Calculations with EAM in LAMMPS determine at which strain along [0001] under uniaxial stress the volume per atom of CoNiAg (P3m1) reaches 13.37 Å³, to within 0.01 Å³. Calculations are available only at -2.25, -1.5, -0.75 and 0 %.

Starting at 0 %, the value is 13.40 Å³. So far the result is too high. Because stretching a crystal usually gives it more volume, the search moves to −0.75 %. The result there is 13.37 Å³. This matches the target within the tolerance. The search ends here, after two runs.